At what biaxial strain in the (100) plane does the in-plane stress of AlIn3AsN3 (Pm) come to 4.5 GPa, within 0.5 GPa? This is settled by calculations with UPET using PET-OMat-S+D3(BJ). Calculations are available only at -2.4, -1.2, +1.2 and +2.4 %, so the answer has to be drawn from these settings.

The opening run is made at −2.4 % and returns −5.6 GPa. The result so far was too low, and since more stretching needs more tensile stress, the next run used +1.2 %, which gave 2.4 GPa. Linear estimation from the two most recent results places the target near +2.1 %. The closest setting on offer is +2.4 %, where the result is 4.6 GPa. The result is therefore close enough to the target, and the search concluded after three runs.